## Adjusting biaxial strain in the (0001) plane to reach a target density of states near the Fermi level in HfWSiC (R3m)

At which biaxial strain in the (0001) plane does HfWSiC (R3m) have a density of states near the Fermi level of 0.364 states/eV per atom, to within 0.010 states/eV per atom? Calculations with r2SCAN in VASP are used to answer this. Runs are possible only at the following settings: -1.6, -0.8, 0, +0.8 and +1.6 %.

Starting at 0 %, the calculation gives 0.250 states/eV per atom. The result lies below the target. To find out which way to move, a second run is made at -1.6 %, giving 0.369 states/eV per atom. That is close enough to 0.364 states/eV per atom, and the search stops after two runs. Between the runs, an interpolation puts exactly 0.364 states/eV per atom at about -1.533 %.